**Which of the crystals of four elements has the wanted formation energy**

Let us find, among 10 crystals of four elements, one whose formation energy is -3.1285 eV/atom within 0.1000 eV/atom. We calculate the candidates one by one with r2SCAN in the unnamed plane-wave code.

The table below lists the mean nearest-neighbour distance of each candidate, known from earlier calculations.

```
candidate    structure  mean nearest-neighbour distance (Å)
MgAlGaO4            Cm                                1.896
ZrFe2PbO6          R32                                2.025
GaIn2AsP2           Cm                                2.450
Li6SiSn2F18         P3                                1.885
ZrMo3CN3          P3m1                                2.183
Si3Ge2SnN8          Cc                                1.766
TiTaV2Si4         Pmm2                                2.551
Ca2Ti2SO5         Fmm2                                1.983
Ga2In2AsP3         R3m                                2.422
Lu2ScAlO6         C2/m                                1.973
```

Among crystals of four elements, a larger mean nearest-neighbour distance has mostly gone with a higher formation energy in earlier results, which tells us where to look.

The first candidate is MgAlGaO4. Its formation energy comes out as -2.7966 eV/atom. Too high a result points to a smaller mean nearest-neighbour distance, and Li6SiSn2F18, at 1.885 Å, is calculated next, yielding -3.0963 eV/atom. That matches the target of -3.1285 eV/atom, so the search ends with this crystal.